# The mean nearest-neighbour distance of crystals of space group P-3m1 and the search for a specified value

Which of 12 crystals of space group P-3m1 has a mean nearest-neighbour distance of 2.460 Å, to within 0.020 Å? To answer this, candidates are calculated one after another with PBEsol in Quantum ESPRESSO.

For all candidates, the mean atomic mass is available in advance, as shown below.

```
candidate  mean atomic mass (u)
In4Au3Sn2                   143
ScIn3O6                      49
Y2O3                         45
ZnBe2N2                      22
Ti2NbN3                      38
Bi2SO2                       96
PtIr                        194
Bi2O3                        93
SrAg2S2                      73
CuAuO2                       73
Rb2ZrF6                      42
Al2Ni                        38
```

Earlier results for crystals of space group P-3m1 show that those with a higher mean atomic mass mostly have a larger mean nearest-neighbour distance. This guides the choice of candidates. Starting with ScIn3O6, one obtains a mean nearest-neighbour distance of 2.111 Å. This is too low, so a crystal with a higher mean atomic mass is taken next. The choice is Bi2SO2, with a mean atomic mass of 96 u, and it gives 2.462 Å. Accordingly, this is the crystal sought, and the search is concluded.